### Determination of the biaxial strain in the (001) plane that yields a target minimum direct gap in NbInO4 (Cmmm)

The question addressed here is at which biaxial strain in the (001) plane the minimum direct gap of NbInO4 (Cmmm) reaches 2.423 eV, within 0.010 eV. It is answered by MS2 calculations in GPAW. The calculations were performed on structures relaxed beforehand with PBEsol. The available runs are restricted to -1, 0, +1 and +2 %, and no intermediate settings can be computed.

The initial run is made at -1 % and yields 2.494 eV. The search began at an extreme of the available settings. The value obtained there was too high, which leaves only settings on one side. Of these, 0 % is taken next and gives 2.425 eV. The result is within the tolerance, so the search is complete after two runs.